### A target density of states near the Fermi level among films that contain hafnium

This search goes through 9 films that contain hafnium one at a time, calculating the density of states near the Fermi level with PBEsol in the unnamed code, until one reaches 0.388 states/eV per atom within 0.010 states/eV per atom.

For each candidate, the mean nearest-neighbour distance from earlier calculations is as follows:

```
candidate         crystal structure                     film  mean nearest-neighbour distance (Å)
HfTiSi4(001)                   C2/m                    6.4 Å                               2.4713
HfTi(010)                        Cm                    9.2 Å                               2.8328
ZrHfSi2(001)                 P2_1/c                   12.2 Å                               2.5435
Hf2CN(10-10)                  P-3m1                    8.2 Å                               2.2148
ZrHf3Ta2Si4(100)                  –  14 Å, Zr at the surface                               2.5649
ZrHfTi2N2(100)                 Cmmm                   10.4 Å                               2.1101
HfTaC2(11-20)                  R-3m                    9.6 Å                               2.1640
ZrHfTi2Si4(100)                   –  10 Å, Hf at the surface                               2.5513
Hf5V2B14(10-11)                   –   15 Å, V at the surface                               1.9905
```

Among earlier results for films that contain hafnium, those with a larger mean nearest-neighbour distance mostly have a higher density of states near the Fermi level, which guides the choice here.

1. For HfTi(010), the first candidate, the density of states near the Fermi level is 1.124 states/eV per atom.
2. That is too high, so next is a crystal with a smaller mean nearest-neighbour distance: Hf5V2B14(10-11), at 1.9905 Å. It gives 0.212 states/eV per atom.
3. A linear estimate from the last two points suggests a mean nearest-neighbour distance near 2.1530 Å. The closest remaining candidate is HfTaC2(11-20), at 2.1640 Å, giving 0.366 states/eV per atom.
4. The last two results, taken on a straight line, point to a mean nearest-neighbour distance near 2.1888 Å. Next is Hf2CN(10-10), closest at 2.2148 Å. It gives 0.601 states/eV per atom.

The search ends without a match. Judging by the results so far and the rule that guided the search, the crystal sought should have a mean nearest-neighbour distance between 2.1640 Å and 2.2148 Å, but none of the untried candidates falls within that range. The closest result was that of HfTaC2(11-20), at 0.366 states/eV per atom.